### Finding the share of Pd replaced by Co at which Pd (fcc) reaches a target mean nearest-neighbour distance

The mean nearest-neighbour distance of Pd (fcc) is to be brought to 2.4442 Å, within 0.0100 Å. The required share of Pd replaced by Co is found by runs with PBEsol, done in VASP. Calculations can be carried out at 0, 25, 50, 75 and 100 %, and at no other settings.

At 0 %, a first value of 2.7386 Å is obtained. Too high a value was returned by the first run. That run had been made at an extreme setting. For this reason the remaining candidates all lie on one side, and 25 % is taken next. The result is 2.6859 Å. The last step went the right way, but not far enough. So 50 % is tried, further on. It gives 2.6119 Å.

The target is approached but not reached. A run further on, at 75 %, gives 2.5373 Å. The last change helped, but not enough. So the search goes further, to 100 %. There, 2.4477 Å is found. The target of 2.4442 Å is therefore reached within the tolerance. The search stops here.